## The maximum zone-centre phonon frequency without LO shift of Al2CoAg (P4/mmm) as a function of biaxial strain in the (001) plane

Calculations with PET-OMat-S, performed in UPET, are used to determine the biaxial strain in the (001) plane at which the maximum zone-centre phonon frequency without LO shift of Al2CoAg (P4/mmm) equals 311.4 cm⁻¹ to within 2.0 cm⁻¹. Calculations are available only at the following settings: -3.6, -2.4, -1.2 and 0 %.

At -3.6 %, the initial calculation yields 305.0 cm⁻¹.

The first run used the extreme setting, and the value it gave is too low. Only settings on one side of the range remain, so -1.2 % is tried next. It gives 322.9 cm⁻¹.

Drawing a straight line through the two most recent points, one expects the target at roughly -2.7 %. The run at -2.4 %, the nearest available setting, gives 310.1 cm⁻¹.

With this result inside the tolerance, the search is complete after three runs.